To find which of 11 crystals of space group P3m1 that contain arsenic has a maximum zone-centre phonon frequency without LO shift of 198 cm⁻¹ within 20 cm⁻¹, I calculated the candidates one by one using UPET 0.3.1 at the PET-OMAD-S level.

Earlier calculations give the bulk modulus for every candidate, as shown below.

```
candidate	bulk modulus (GPa)
Al2SbAs	56.98
Ga2In4Sb5As	44.41
Ga3In2AsN6	141.78
Ga2In4As3P3	61.45
Ga2In4As3N3	80.40
CaZn2BiAs	48.72
GaInBAs3	70.61
Al4Ga2As3N3	97.25
Al4Ga2As5N	76.03
AlIn2As3	56.95
SrZnCdAs2	54.34
```

In earlier results for crystals of space group P3m1 that contain arsenic, those with a higher bulk modulus mostly had a higher maximum zone-centre phonon frequency without LO shift. I relied on this when choosing the next candidate.

1. I began with Ga2In4As3N3, which gave 574 cm⁻¹.
2. To bring the value down, I chose CaZn2BiAs, whose bulk modulus is lower at 48.72 GPa. Its result was 180 cm⁻¹.

This crystal is the one that was sought, and the search ended after two runs.